The aim is to find the share of Te replaced by S at which Sc4Te5Se (single layer) has a mean nearest-neighbour distance of 2.821 Å, to within 0.020 Å. Runs are made with PBE in the unnamed code. Only the following settings can be run: 0, 20, 60, 80 and 100 %.

Run 1 is at 20 %. It gives 2.717 Å.

This is too low, and one run does not show which way to go, so a second run is made at 0 %. It gives 2.812 Å.

With this, the target 2.821 Å is met within the tolerance. The search is complete.